Finding the biaxial strain in the (001) plane that gives Cs2Pt3Se2S2 (Fmm2) a chosen effective hole mass

For Cs2Pt3Se2S2 (Fmm2), the question is which biaxial strain in the (001) plane brings the effective hole mass to 1.16 mₑ within 0.01 mₑ. Calculations with PBEsol in VASP 6.6.1 were used to find out. In practice, runs were possible at the following settings and no others: -2, -1, 0, +1 and +2 %.

Starting at +1 % gives a value of 0.96 mₑ. This is too low, and one run does not show which way to go, so a second run was made at +2 %. It gives 0.92 mₑ. Since the last step went the wrong way, a run was made on the other side at -1 %, giving 1.08 mₑ. The last two runs, joined by a straight line, point to about -2.5 %. At -2 %, the closest setting to that, the value is 1.17 mₑ. The result is within the tolerance of the target, so the search finished after four runs.